**Finding the thickness of a film with (001) faces that gives GeO2 (I4_1/amd) a chosen mean nearest-neighbour distance**

For GeO2 (I4_1/amd), the question is at which thickness of a film with (001) faces the mean nearest-neighbour distance reaches 1.8882 Å, within 0.0005 Å. Calculations with PBEsol in GPAW answer it one run at a time. The calculations can only be carried out at a fixed set of settings, namely 6.8, 9.1, 11.4 and 13.7 Å.

Starting at 11.4 Å, the calculation returns 1.8898 Å. That is too high, and a single run does not show which way to move, so a second run is made at 13.7 Å. It gives 1.8885 Å. That result lies within the tolerance, and the search ends here, after two runs.